We seek the biaxial strain in the (010) plane at which Si4Ge3Sn (Pmm2) has a density of 3.895 g/cm³ (tolerance 0.010 g/cm³). The density is calculated with r2SCAN, using GPAW 26.7.0. The available settings are 0, +1.5, +3 and +4.5 %. Runs cannot be performed anywhere else.

The first run, at 0 %, gives 4.089 g/cm³.

The current result is too high. Given that stretching a crystal usually lowers its density, +1.5 % is the sensible next choice, and it yields 3.994 g/cm³.

A straight line through the two latest results meets the target near +3.1 %, so the next run is at +3 %: 3.899 g/cm³.

The result agrees with the target of 3.895 g/cm³ within the tolerance, so no further runs are needed.